Biaxial strain in the (001) plane as a control on the density of SiGe5N8 (I-4)

The aim is to find the biaxial strain in the (001) plane at which SiGe5N8 (I-4) attains a density of 5.40 g/cm³, to within 0.01 g/cm³. Calculations with r2SCAN in the unnamed plane-wave code provide the answer. Runs are available at -1, 0, +1 and +2 % and at no other settings.

We begin at 0 % and obtain 5.45 g/cm³. The current result is too high, and stretching a crystal usually lowers its density. The next run therefore uses +1 % and yields 5.40 g/cm³. This meets the target of 5.40 g/cm³ within the tolerance, so no further runs are needed.